### A target band gap among crystals that contain germanium

Which of 8 crystals that contain germanium has a band gap of 2.112 eV, within 0.100 eV? To answer this, LDA calculations are run in GPAW on one candidate after another. All structures entering these calculations had previously been relaxed with PBEsol. Each candidate's mean atomic mass is known from the outset and is listed below.

```
candidate,structure,mean atomic mass (u)
HfTiGe2O8,P-1,42
In4GeO8,C2/m,51
SiGeO4,Imm2,27
Ge3N4,Fd-3m,39
Rb2Ge2Br3Cl3,P-4m2,66
ZrTiGePbO6,Pmm2,51
Hg3Ge3B2C2,P-6m2,87
HfGeO4,Amm2,53
```

Earlier results for crystals that contain germanium indicate that a higher mean atomic mass mostly goes together with a smaller band gap. The choice of candidates was based on this.

The search begins with Hg3Ge3B2C2, for which the calculation gives 0.000 eV. Since the result lies below the target, the next candidate should have a lower mean atomic mass. This is Rb2Ge2Br3Cl3, with 66 u, and its calculation gives 0.381 eV. The value falls short of the target, and the search therefore moves to a lower mean atomic mass. For HfTiGe2O8, with a mean atomic mass of 42 u, the result is 1.675 eV. By a linear estimate from the last two runs, the target lies at a mean atomic mass of about 34 u. The calculation for the nearest remaining candidate, Ge3N4 with 39 u, gives 2.057 eV. This crystal therefore meets the target of 2.112 eV, and no further candidates need to be examined.